InP (zinc blende): mean nearest-neighbour distance controlled by pressure

At which pressure does InP (zinc blende) attain a mean nearest-neighbour distance of 2.4917 Å, to within 0.0030 Å? This was determined from rSCAN calculations performed with VASP 6.6.1. Calculations are available only at the following settings: 0, 2, 4 and 6 GPa.

An initial calculation at 0 GPa yields 2.5543 Å. It is known that pressure usually brings the atoms closer together. As the value so far was too high, the search moved to 2 GPa, where the result was 2.5315 Å. The straight line through the last two points meets the target at roughly 5.5 GPa. We therefore ran 6 GPa, the nearest available setting, and obtained 2.4928 Å. The tolerance is thus satisfied, and the search terminates after three runs.

The following table gathers the runs described above, arranged in the order in which they were made.

```
pressure (GPa)  mean nearest-neighbour distance (Å)
0                                            2.5543
2                                            2.5315
6                                            2.4928
```